Which of 13 crystals that contain gadolinium has a volume per atom of 24.676 Å³, within 0.600 Å³? To answer this, we calculated the volume per atom of the candidates one at a time, with SevenNet-0 in SevenNet. The mean atomic mass of every candidate is already known and is listed in the table below.

| candidate | mean atomic mass (u) |
|---|---|
| GdGaO3 (R3c) | 54.99 |
| GdY5 (Amm2) | 100.30 |
| GdCo5 (P6/mmm) | 75.32 |
| GdAgSeO (I4_1md) | 90.02 |
| GdY3Ga4O12 (Pm) | 44.74 |
| GdPtBi (P4_2/mmc) | 187.10 |
| GdMg2 (cubic Laves) | 68.62 |
| Gd3SnC (Pm-3m) | 120.49 |
| GdY3Sc4O12 (Pm) | 39.79 |
| LaGdAg4Sn4 (P4mm) | 120.25 |
| Gd2GaAu2As (P-6m2) | 142.18 |
| GdScO3 (Pnma) | 50.04 |
| Gd3GaO6 (Cm) | 63.75 |

Since earlier work on crystals that contain gadolinium found that a higher mean atomic mass usually accompanies a larger volume per atom, the candidates were chosen with this in mind. We began with GdY3Ga4O12 and obtained a volume per atom of 11.466 Å³. The result was too low. We therefore chose a candidate with a higher mean atomic mass, Gd3SnC with 120.49 u, and obtained 24.293 Å³. This is the crystal that was sought, so the search ended here after two runs.